We seek a crystal with an effective electron mass of 0.39 mₑ, within 0.02 mₑ, among 10 crystals of space group Pm. Each candidate is calculated in turn with GLLB-SC, using GPAW 26.7.0. The geometries used here come from an earlier relaxation with PBEsol.

Previous calculations have determined the band gap of all candidates. The table gives these results.

| candidate | band gap (eV) |
|---|---|
| Al3InAs4 | 2.1 |
| Hf2Si2GeSnN8 | 3.2 |
| Zn8Cd2TeSeS8 | 1.4 |
| Pb4SeS3 | 0.8 |
| Al3InP4 | 2.6 |
| ZrZnAl2N4 | 4.1 |
| TaNbSb2O10 | 3.4 |
| Al3InN4 | 3.6 |
| ZrSi4GeN8 | 4.5 |
| YAl2Ga4InN8 | 2.7 |

The choice among candidates rests on a trend seen earlier for crystals of space group Pm. There, a larger effective electron mass mostly accompanies a larger band gap. For the first candidate, TaNbSb2O10, the effective electron mass is 0.58 mₑ. Too high a value calls for a smaller band gap. The candidate Al3InAs4, with 2.1 eV, is calculated next and gives 0.32 mₑ. A linear estimate from the last two results places the target near a band gap of 2.5 eV. The closest remaining candidate is Al3InP4, at 2.6 eV. Its result is 0.33 mₑ. Since the result is too low, a candidate with a larger band gap is chosen. Hf2Si2GeSnN8 has a band gap of 3.2 eV and gives 0.38 mₑ. This is the crystal that was looked for. No further candidate needs to be examined.